# Crystals with the fcc structure: looking for a chosen elastic constant C12

Which of 11 crystals with the fcc structure has an elastic constant C12 of 256.98 GPa, within 10.00 GPa? We calculate the elastic constant C12 one candidate at a time with PBEsol in GPAW 26.7.0.

For each candidate, the mean nearest-neighbour distance from earlier calculations is as follows.

```
candidate  mean nearest-neighbour distance (Å)
La                                        3.62
Rh                                        2.68
Ru                                        2.66
Cs                                        5.37
Sr                                        4.19
Hf                                        3.13
Ba                                        4.37
K                                         4.64
Li                                        3.06
Ca                                        3.86
Pt                                        2.77
```

Among crystals with the fcc structure, a larger mean nearest-neighbour distance has mostly gone with a lower elastic constant C12 in earlier results. We use that to guide the choice.

To start, we calculate Sr and get 11.05 GPa. That is too low, so a crystal with a smaller mean nearest-neighbour distance is next: Ru, whose mean nearest-neighbour distance is 2.66 Å. It gives 248.17 GPa. This crystal meets the requirement, which finishes the search after two runs.